In this part I wanted to find out at which biaxial strain in the (0001) plane the density of CaLiAlF6 (P-31c) reaches 2.873 g/cm³, within 0.004 g/cm³. To answer this I ran calculations with PET-OMat-S in UPET 0.3.1. Only -1.5, -0.75, 0, +0.75 and +1.5 % could be used as settings in my runs.

At +1.5 %, where I began, the value came out as 2.829 g/cm³.

The value so far was too low. Since stretching a crystal usually lowers its density, I moved to 0 %, which gave 2.873 g/cm³. That is close enough to the target of 2.873 g/cm³, and the search ended after two runs.